The biaxial strain in the (001) plane at which the volume per atom of ZrTiPd2Si4 (Pm) attains 15.645 Å³, within 0.010 Å³, was located by means of PET-OMat-S calculations in UPET. Runs are available at -1.5, -0.75, 0, +0.75 and +1.5 % and at no other settings.

An initial calculation at 0 % returned 15.715 Å³. The current result was too high, and given that stretching a crystal usually gives it more volume, the appropriate next setting was −1.5 %. This run returned 15.604 Å³. A linear estimate based on the last two runs places the target near −0.95 %. We therefore calculated at −0.75 %, the closest available setting, and obtained 15.644 Å³. With this value inside the tolerance, the search was concluded.